Finding the pressure that gives PtSiSnC (P3m1) the wanted volume per atom

Question: which pressure brings the volume per atom of PtSiSnC (P3m1) to 15.92 Å³, within 0.07 Å³? We use PBE calculations in the unnamed code to find out. The available settings are 0, 3, 6, 9 and 12 GPa. No other values can be used.

The first run is at 0 GPa. It gives 16.68 Å³.

The current value is too high. Because pressure lowers the volume per atom, the next setting is 6 GPa. This run gives 15.88 Å³. This is within the tolerance, so the search ends.